At which strain along [100] under uniaxial stress does the density of states at the Fermi level of MnCoF4 (Cmmm) reach 0.286 states/eV per atom, within 0.006 states/eV per atom? We answer this with PBEsol calculations in VASP. Only -1.6, -0.8, 0, +0.8 and +1.6 % can be chosen as settings for a run.

We start at 0 % and obtain 0.342 states/eV per atom. That is too high, and from a single run we cannot tell which way to go. A second run at +1.6 % gives 0.284 states/eV per atom. This is close enough to 0.286 states/eV per atom, so the search is complete after two runs. If we interpolate between the runs, the value of exactly 0.286 states/eV per atom falls at about +1.545 %.